Which of 9 crystals that contain selenium has a band gap of 0.544 eV, to within 0.070 eV? To answer this, candidates are calculated one after another with PBEsol+D3(BJ) in GPAW 26.7.0.

The table below lists the mean nearest-neighbour distance of the candidates, taken from earlier calculations.

<table>
<tr><th>candidate</th><th>mean nearest-neighbour distance (Å)</th></tr>
<tr><td>Zn2SeS (R3m)</td><td>2.33</td></tr>
<tr><td>Mg2TeSe (P-4m2)</td><td>2.61</td></tr>
<tr><td>ZnSe (rock salt)</td><td>2.60</td></tr>
<tr><td>ZnCd3Se4 (P-43m)</td><td>2.49</td></tr>
<tr><td>Zn3BeSe4 (P3m1)</td><td>2.34</td></tr>
<tr><td>ZnSe (zinc blende)</td><td>2.42</td></tr>
<tr><td>Cd3HgTeSe3 (P3m1)</td><td>2.63</td></tr>
<tr><td>NaInSe2 (R-3m)</td><td>2.78</td></tr>
<tr><td>CdSnSe2 (P4/mmm)</td><td>2.85</td></tr>
</table>

Among crystals that contain selenium, a larger mean nearest-neighbour distance has in earlier results mostly gone with a smaller band gap, and the selection is guided accordingly. For Cd3HgTeSe3, the first candidate, the band gap comes out as 0.000 eV. This is too low, so a crystal with a smaller mean nearest-neighbour distance is taken next. The choice is ZnCd3Se4, with a mean nearest-neighbour distance of 2.49 Å, and it gives 0.703 eV. Since the result is too high, the search moves to a larger mean nearest-neighbour distance. The candidate ZnSe (rock salt), whose mean nearest-neighbour distance is 2.60 Å, gives 0.000 eV. On the basis of the results so far and the rule that guided the search, the wanted crystal should have a mean nearest-neighbour distance between 2.49 Å and 2.60 Å. None of the remaining untried candidates lies in that range, so the search ends here without a match. The closest result was that of ZnCd3Se4, with 0.703 eV.